Target: a volume per atom of 11.93 Å³ for Co2AuBiO4 (C2/m), within 0.03 Å³. The biaxial strain in the (001) plane is varied, and each run is calculated with PET-OMat-S in UPET 0.3.1. Only the settings -3, -2, -1 and 0 % are accessible to the calculations.

The run at −3 % comes first and gives 11.87 Å³.

The current value is too low, and stretching a crystal usually gives it more volume. The search therefore moves to −1 %, which yields 12.16 Å³.

The results at −3 % and −1 % bracket the target. A run at −2 %, between them, gives 12.02 Å³.

Settings −3 % and −2 % are neighbours, and their results lie on either side of the target, 11.93 Å³. Neither is within tolerance, so no setting qualifies. The closest result is 11.87 Å³, for −3 %, and a straight line between the two reaches the target at about −2.6 %.

All runs described above, in the order performed:

| strain (%) | volume per atom (Å³) |
|---|---|
| −3 | 11.87 |
| −1 | 12.16 |
| −2 | 12.02 |